Calculations with PBEsol in GPAW were used to determine the strain along [0001] under uniaxial stress at which B2SbAs (R3m) attains a mean nearest-neighbour distance of 2.1244 Å, within 0.0020 Å. Within this study, runs can be made at -3, -1.5, 0, +1.5 and +3 % and at no other setting.

The first run, at 0 %, gives 2.1133 Å. At this stage the result was too low. It is known that stretching a crystal usually moves its atoms apart, so +3 % was chosen next, giving 2.1366 Å. A straight line through the last two runs reaches the target at about +1.4 %. The nearest available setting, +1.5 %, gives 2.1247 Å. Since this result is within the tolerance, no further runs were needed. In total, the search took three runs.